Using MACE-MPA-0+D3(BJ) in MACE, we calculate the bulk modulus of 10 crystals of four elements, one at a time, until we find one at 55.9 GPa within 5.0 GPa. From earlier calculations, we already know the formation energy of each candidate. The table below lists these values.

```
candidate,structure,formation energy (eV/atom)
AlInCu2O4,Pnnm,-1.69
Ba2TaAlO6,Fm-3m,-3.24
Ba2ZrSnO6,P4/mmm,-2.97
Mg3Zn2CdO6,P3m1,-2.11
AlGa3SbAs3,R3m,-0.27
Ba2TaBiO6,C2/m,-2.77
Zn2CdHgS4,Pm,-0.62
PtSnSe2S2,P2/m,-0.46
BiSbTe2Se,P2/m,-0.27
Bi3Sb3Te5Se4,Cm,-0.29
```

We can use what earlier results tell us about crystals of four elements. In these, the ones with a higher formation energy mostly have a lower bulk modulus, and this steers the search.

Starting with Ba2ZrSnO6, we find a bulk modulus of 144.2 GPa. That is too high, so next we take a crystal with a higher formation energy: Zn2CdHgS4, whose formation energy is −0.62 eV/atom. It gives 65.1 GPa. Joining the last two results with a straight line points to a formation energy of about −0.35 eV/atom. Among the remaining crystals, Bi3Sb3Te5Se4 is closest with −0.29 eV/atom. It yields 33.4 GPa. A straight line through the last two results puts the target at a formation energy of about −0.52 eV/atom. Of the candidates left, PtSnSe2S2 comes nearest (−0.46 eV/atom), and it gives 54.1 GPa. This is the crystal that meets the target, found after four runs.